At which strain along [11-20] under uniaxial stress does the volume per atom of SiC (P3m1) reach 9.92 Å³, within 0.02 Å³? To answer this, calculations with HISS in the unnamed code are run at several settings. The calculations, however, can only be carried out at -3, -1.5, 0, +1.5 and +3 %, and at no other settings.

The first run, at 0 %, gives 10.13 Å³. The result up to this point is too high. It is known that stretching a crystal usually gives it more volume, so the setting has to be shifted accordingly, and with -1.5 % the calculation gives 10.02 Å³. Drawing a straight line through the two latest results, we expect the target near -2.9 %. We therefore run at -3 %, the closest setting available, and obtain 9.91 Å³. That is within the tolerance around the target of 9.92 Å³, which brings the search to an end.